Question: at which biaxial strain in the (10-10) plane does the mean nearest-neighbour distance of Al2SbP (R3m) reach 2.4369 Å, within 0.0009 Å? Answered by calculations with PBEsol in VASP 6.6.1. Restriction: the setting is limited to -1.5, -1, -0.5 and 0 %.

Starting at 0 %: 2.4495 Å. The value is too high. Given that stretching a crystal usually moves its atoms apart, the appropriate next setting is -1 %. The run with -1 % gives 2.4367 Å.

This is close enough to the target, and the search ends here after two runs. Interpolation between the runs places exactly 2.4369 Å at about -0.984 %.